**Setting the minimum direct gap of Sc7InN8 (P2/m) by means of the strain along [001] under uniaxial stress**

I searched for the strain along [001] under uniaxial stress at which the calculated minimum direct gap of Sc7InN8 (P2/m) equals 0.355 eV within 0.009 eV. All runs used PBE in VASP. I could run the calculations only at the following settings: -3.6, -2.4, -1.2 and 0 %.

I began at 0 %, which gave 0.399 eV. Since the first result, taken at the outermost setting, was too high, only one direction was left to explore. The next run used -2.4 % and returned 0.288 eV. The last two runs, joined by a straight line, point to about -1.0 %. I therefore calculated at -1.2 % and obtained 0.350 eV. This is within the tolerance, so the search ended there after three runs.